We look for a crystal with a defect formation energy of -2.238 eV, within 0.300 eV, among 15 point defects in crystals that contain nitrogen, calculating one candidate after another with PBEsol in VASP. The table that follows sets out the outward shift of the neighbours for each candidate, taken from earlier calculations.

| candidate | crystal structure | defect | mean outward shift of neighbours (Å) |
|---|---|---|---|
| GeSn5N8 | F-43m | N vacancy (next to 1 Ge and 3 Sn), cell of 27 atoms | 0.016 |
| Ga2InN3 | P6_3mc | N vacancy (next to 1 Ga and 3 In), cell of 35 atoms | -0.070 |
| ScAl3In2N6 | P31m | Al vacancy, cell of 35 atoms | 0.318 |
| Al2GaIn3N6 | P3m1 | Al-on-In antisite (site 2 of 3), cell of 36 atoms | -0.209 |
| SiGe5N8 | Pm | Si-on-Ge antisite (site 5 of 5), cell of 28 atoms | -0.080 |
| HfTi2CN2 | Imm2 | Hf vacancy, cell of 29 atoms | 0.051 |
| Nb3CN2 | Immm | C-on-N antisite, cell of 30 atoms | -0.048 |
| GaAl3N4 | Pm-3m | N vacancy (next to 6 Al), cell of 31 atoms | 0.029 |
| Ti4CN3 | R-3m | C-on-N antisite (site 2 of 2), cell of 32 atoms | -0.006 |
| AlGa2N3 | Imm2 | N vacancy (next to 2 Al and 2 Ga), cell of 29 atoms | -0.044 |
| AlSnHN2 | P-6m2 | Sn-on-Al antisite, cell of 30 atoms | 0.148 |
| W2MoN3 | P-6m2 | N vacancy (next to 3 Mo and 3 W), cell of 23 atoms | -0.021 |
| HfN | NiAs type | N vacancy, +1% biaxial strain in the (0001) plane, cell of 35 atoms | 0.029 |
| ZrTiN2 | P4/mmm | N vacancy (next to 4 Ti and 2 Zr), +1.5% biaxial strain in the (001) plane, cell of 31 atoms | 0.131 |
| YScInN3 | I4mm | Sc-on-Y antisite, cell of 30 atoms | -0.068 |

Looking at earlier results for point defects in crystals that contain nitrogen, a larger outward shift of the neighbours generally comes with a higher defect formation energy. This trend, limited to point defects in crystals that contain nitrogen, shapes the search. The search opens with the Al vacancy in ScAl3In2N6, and the result is 8.972 eV. Too high, so we turn to a smaller outward shift of the neighbours, choosing the Si-on-Ge antisite in SiGe5N8 (-0.080 Å), which gives -2.318 eV. With that result, the search has found its crystal, after two runs.